# Screening films that contain tellurium for a target ionisation energy

One candidate at a time, the ionisation energy is calculated with HSEsol in VASP until one of 11 films that contain tellurium gives 5.529 eV within 0.050 eV. Geometries come from an earlier relaxation with PBE. Known band gap per candidate, taken from previous calculations:

| candidate | crystal structure | film | band gap (eV) |
|---|---|---|---|
| InTe(100) | I4/mcm | 12.9 Å | 0.705 |
| GeSn2Te2Se(11-20) | P3m1 | 6.5 Å | 0.934 |
| Na4MgTe2Cl2(100) | I4/mmm | 8.8 Å | 1.914 |
| MgTe(10-10) | NiAs type | 14.7 Å | 1.903 |
| Cd2TeSe(11-20) | P3m1 | 4.5 Å | 2.944 |
| ZnHg2Te3(010) | Imm2 | 13.8 Å | 1.127 |
| TlMo3Te3(0001) | P6_3/m | 9.2 Å | 0.476 |
| NaAuTe(11-20) | P6_3/mmc | 9.4 Å | 2.769 |
| RbCuTe(100) | P4/nmm | 4.7 Å | 1.282 |
| GeTe(11-20) | R3m | 4.2 Å | 0.970 |
| ZnCdTe2(11-20) | P3m1 | 9.0 Å | 2.452 |

Among films that contain tellurium, those with a larger band gap have mostly had a higher ionisation energy in earlier results. The choice follows this trend.

Starting with GeSn2Te2Se(11-20), the ionisation energy comes out as 5.086 eV. Being below the target, this result points to a crystal with a larger band gap. ZnHg2Te3(010), whose band gap is 1.127 eV, gives 5.533 eV. That matches the target within tolerance. The search ends with this crystal.